Which of 13 crystals that contain nitrogen has a density of 8.874 g/cm³, to within 0.400 g/cm³? The density is calculated with MACE-MPA-0 in MACE 0.3.16, one candidate at a time.

The mean atomic mass of each candidate is already known and is given in the table below.

| candidate | mean atomic mass (u) |
|---|---|
| NbNO (C2/m) | 41.0 |
| TaNb3N4 (Pmmm) | 64.5 |
| Nb3CN2 (Amm2) | 53.1 |
| YScAl2N4 (Cmmm) | 30.5 |
| TiWN2 (Imm2) | 64.9 |
| ZrHf2CrN4 (Pmm2) | 69.5 |
| Ba6GeTeN2 (P-6m2) | 105.2 |
| Hf5WN6 (P4/mmm) | 96.7 |
| La8Se3N4O3 (Pm) | 80.7 |
| HfSi2N3 (I4/mmm) | 46.1 |
| TaW3C2N2 (Pmm2) | 98.1 |
| AlGa4InN6 (Cm) | 42.1 |
| Ta5W5N12 (P321) | 90.5 |

For crystals that contain nitrogen, earlier results indicate that the density is mostly higher where the mean atomic mass is higher. We let this steer the search.

The search opens with La8Se3N4O3, which gives 5.898 g/cm³.

Too low, so a higher mean atomic mass is wanted. We take TaW3C2N2 (98.1 u), which yields 15.708 g/cm³.

Drawing a straight line through the two most recent results, we expect the target near a mean atomic mass of 86.0 u. The closest remaining candidate is Ta5W5N12, at 90.5 u, which yields 13.950 g/cm³.

After three runs, the position is as follows. The search rule and the values already obtained place the wanted mean atomic mass between 80.7 u and 90.5 u, yet no remaining candidate lies within those limits. The nearest we came was La8Se3N4O3, with 5.898 g/cm³.